**A worked search: elastic constant C33 across crystals of space group P4/mmm that contain oxygen**

This example shows how to search 11 crystals of space group P4/mmm that contain oxygen for an elastic constant C33 of 488 GPa, to within 10 GPa, by calculating the elastic constant C33 of one candidate at a time with MACE-MPA-0 in MACE. Earlier calculations give the volume per atom for every candidate, as shown here.

```
candidate   volume per atom (Å³)
BaHf2PbO6                  14.63
Ba2TiMnO6                  12.90
MoTeO6                     14.08
ScPb2SbO6                  13.84
Ba3CaSb2O                  42.42
Sr3Ru2SnO9                 13.06
KLaRu2O6                   12.75
LiAlO2                      7.79
Ta3NbO8                    10.55
InAgO                      17.28
CaTi2SnO6                  11.99
```

We can use earlier results for crystals of space group P4/mmm that contain oxygen here: those with a larger volume per atom mostly have a lower elastic constant C33, so this guides the choice. The first candidate is ScPb2SbO6. Its elastic constant C33 comes out as 254 GPa. Since the value is too low, we look for a smaller volume per atom. LiAlO2 has 7.79 Å³, and its result is 571 GPa. The last two results define a straight line that reaches the target at a volume per atom of about 9.37 Å³. Ta3NbO8, with 10.55 Å³, is the closest of the remaining crystals, and it gives 490 GPa. That is close enough to the target of 488 GPa, so the search ends with this crystal.